### A screen of tin-doped crystals by substitution energy

Using PBE in VASP, we calculate the substitution energy of 11 tin-doped crystals one by one until one reaches 5.8 eV, within 0.2 eV. For each candidate, the distance to the site's neighbours is already known from previous calculations:

```
candidate  crystal structure                      defect  mean distance to neighbours (Å)
LiBeAs                P4/nmm  Sn-doped, cell of 24 atoms                             2.52
VCoSi           half-Heusler  Sn-doped, cell of 24 atoms                             2.46
MoN                 P6_3/mmc  Sn-doped, cell of 32 atoms                             2.40
Zn2CdO3                 P3m1  Sn-doped, cell of 24 atoms                             2.16
Al2GaInN4                I-4  Sn-doped, cell of 32 atoms                             2.11
LaAlO3                I4/mcm  Sn-doped, cell of 40 atoms                             2.03
GaInP2                 P-4m2  Sn-doped, cell of 32 atoms                             2.57
GaInN2                  P3m1  Sn-doped, cell of 36 atoms                             2.14
In4AsN3                P-43m  Sn-doped, cell of 32 atoms                             2.87
ScIn3O6                   R3  Sn-doped, cell of 30 atoms                             2.15
Al10WMo                 P312  Sn-doped, cell of 36 atoms                             2.86
```

Within tin-doped crystals, the substitution energy has mostly been lower where the distance to the site's neighbours is larger, according to earlier results. This rule, limited to tin-doped crystals, steers the choice of candidates.

The search starts with Sn-doped LaAlO3, which gives 7.1 eV. That is too high, so the next candidate has a larger distance to the site's neighbours: Sn-doped Zn2CdO3, with 2.16 Å. It gives -0.5 eV. The last two points, on a straight line, reach the target at a distance to the site's neighbours near 2.05 Å. The nearest candidate still untried is Sn-doped Al2GaInN4 (2.11 Å), which gives 4.3 eV. The search stops here without a result. Applied to the results so far, the rule used in this search narrows the distance to the site's neighbours of the wanted crystal to the interval from 2.03 Å to 2.11 Å. No untried candidate lies in that interval. The closest computed value is 7.1 eV, which is that of Sn-doped LaAlO3.